### SiC (zinc blende): adjusting thickness of a hydrogen-capped film with (110) faces to reach a chosen ionisation energy

The question here is which thickness of a hydrogen-capped film with (110) faces gives SiC (zinc blende) an ionisation energy of 5.67 eV, within 0.01 eV. We calculate the ionisation energy with HSE06@PBE, using GPAW. Before these calculations, we relax the crystal structures with r2SCAN. We can only run the calculations at 4.6, 6.2, 7.7 and 9.2 Å.

We begin with a run at 7.7 Å, which gives 5.69 eV. This is too high, and one run does not show which way to move, so we make a second run at 4.6 Å. It gives 5.86 eV. The last change takes us the wrong way. We therefore switch to 9.2 Å, on the other side, and obtain 5.67 eV. This meets the target of 5.67 eV within the tolerance, and the search finishes after three runs.

To keep track of the steps, the table below sets out every run in the order in which it happens.

\begin{tabular}{lr}
\hline
thickness (Å) & ionisation energy (eV) \\
\hline
7.7 & 5.69 \\
4.6 & 5.86 \\
9.2 & 5.67 \\
\hline
\end{tabular}